Among 15 crystals that contain oxygen, we looked for a crystal whose elastic constant C11 came to 337 GPa, to within 10 GPa, running LDA in SIESTA for one candidate at a time.

Earlier calculations had already given us the formation energy of all the candidates. They are listed here.

| candidate | structure | formation energy (eV/atom) |
|---|---|---|
| SnO2 | P4_2/mnm | −1.91 |
| SrAgO2 | P4/mmm | −1.87 |
| LiAu3O2 | R-3m | −0.56 |
| MgO | rock salt | −3.15 |
| SnO | P4/nmm | −1.51 |
| Sr2TiIrO6 | P4/mmm | −2.94 |
| ReMoO6 | P4/mmm | −2.18 |
| LiInO2 | P4/nmm | −1.92 |
| ZnSnO2 | I4mm | −1.54 |
| BaSrNb2O6 | P4/mmm | −3.46 |
| Li2TaNbO6 | R-3 | −3.14 |
| PbTiO3 | cubic perovskite | −2.76 |
| InSb2BrO4 | P4/mmm | −1.63 |
| ZnCdO2 | P3m1 | −1.46 |
| InAgO2 | R-3m | −1.29 |

Among crystals that contain oxygen, earlier results showed a higher formation energy mostly going with a lower elastic constant C11, and that guided which candidate we picked. The search began with InAgO2, at 183 GPa. That was too low, so the next crystal had a lower formation energy. It was LiInO2, with −1.92 eV/atom, and it gave 174 GPa. Against the rule, LiInO2 ended up further from the target, a reminder that formation energy was not everything. We carried on. To bring the value up, the next pick had a lower formation energy. It was Sr2TiIrO6, whose formation energy was −2.94 eV/atom, and the result was 341 GPa. That matched the target of 337 GPa, and the search ended after three runs.